# Searching crystals of space group I-4m2 for a target minimum direct gap

We search 8 crystals of space group I-4m2 for one with a minimum direct gap of 0.645 eV, within 0.100 eV, computing candidates one by one with PBE in SIESTA 5.4.2. Prior to these calculations, each structure was relaxed using r2SCAN.

Known values of mean atomic mass for all candidates:

```
candidate,mean atomic mass (u)
AlB2PN2,17.93
AlGa2PN2,37.57
TaAlSiGeO8,36.39
Y2GeTe4,108.69
Sc2GeTe4,96.13
Pb4TeSeS2,137.44
LaTaSiGeO8,45.71
Sc2GeTe2Se2,82.24
```

The choice is guided by earlier results for crystals of space group I-4m2: where the mean atomic mass is higher, the minimum direct gap is mostly smaller.

1. For LaTaSiGeO8, the first candidate, the result is 3.195 eV.
2. The value lies above the target. Next is Y2GeTe4, whose mean atomic mass of 108.69 u is higher, and it gives 0.625 eV.

This crystal is the one sought, so the search ends after two runs.